To find which of 9 point defects in crystals that contain calcium reaches a substitution energy of 7.04 eV to within 0.20 eV, candidates were calculated in turn using r2SCAN as implemented in the unnamed plane-wave code. The change in volume per atom of each candidate is known from earlier calculations and is listed in the following table.

```
candidate,crystal structure,defect,change in volume (%)
Ca3LiMgB3N6,R-3m,"C-doped, cell of 28 atoms",1.398
CaPdBN,P4/nmm,"Sr-doped, cell of 64 atoms",0.646
CaNi3O4,Pm-3n,"S-doped, cell of 32 atoms",3.834
CaNiGe,P4/nmm,"In-doped, cell of 24 atoms",2.619
CaCuP,P6_3/mmc,"Pd-doped, cell of 24 atoms",1.100
CaAl2,cubic Laves,"Pb-doped, cell of 48 atoms",1.174
Ca5P8,C2/m,"K-doped, cell of 26 atoms",2.033
Ca2Ga2O5,Ima2,"P-doped, cell of 36 atoms",6.511
SrCa2Cu3O6,Cmmm,"F-doped, cell of 24 atoms",1.147
```

The choice was guided by earlier results for point defects in crystals that contain calcium, in which a larger change in volume per atom usually accompanied a higher substitution energy. For Pb-doped CaAl2, the first crystal calculated, the substitution energy is 0.25 eV. This is too low, so a crystal with a larger change in volume per atom is taken next: P-doped Ca2Ga2O5, with a change in volume per atom of 6.511 %. It gives 7.17 eV. Its result meets the target of 7.04 eV within the tolerance, which identifies it as the crystal sought.